Searching crystals of space group C2/m for a chosen volume per atom

Candidates are calculated one after another until one has a volume per atom of 10.71 Å³, within 0.60 Å³. The pool holds 10 crystals of space group C2/m. The method is PBEsol in SIESTA.

The candidates and their known mean atomic masses are listed below.

```
candidate    mean atomic mass (u)
Nb3AlCo8                    64.76
Sn4TeSe2S                   99.06
Sc6AlInN8                   32.72
LaGaAu2O4                   83.32
Zn2Si2Te3S3                 66.59
Co4Ni                       58.89
TiNbSi4                     42.19
NbAs2                       80.92
TiMo2SnTe8                 114.94
Sc2Ge2O7                    31.56
```

Among crystals of space group C2/m, a higher mean atomic mass mostly goes with a larger volume per atom. This rule comes from earlier results. It is used to pick the next candidate.

The search starts with TiMo2SnTe8. The result is 27.91 Å³.

The target is lower. Hence Sc6AlInN8 is tried, whose mean atomic mass is lower at 32.72 u. Its value is 11.10 Å³.

This is the crystal sought. The search stops after two runs.